Target: a minimum direct gap of 3.66 eV for TiSiO4 (P2), within 0.01 eV, set by strain along [010] under uniaxial stress. Runs use AM05 in VASP 6.6.1. Geometries come from a prior relaxation with r2SCAN. Calculations are available only at -3.6, -2.4, -1.2 and 0 %.

The search begins at 0 %, giving 3.57 eV. With the first run at an extreme setting giving too low a value, the search can continue on one side only. It continues with -2.4 %, which gives 3.63 eV. By a straight line through the last two results, the target lies at about -3.6 %. Run at the nearest setting, -3.6 %: 3.66 eV. The target 3.66 eV is met within the tolerance, which ends the search after three runs.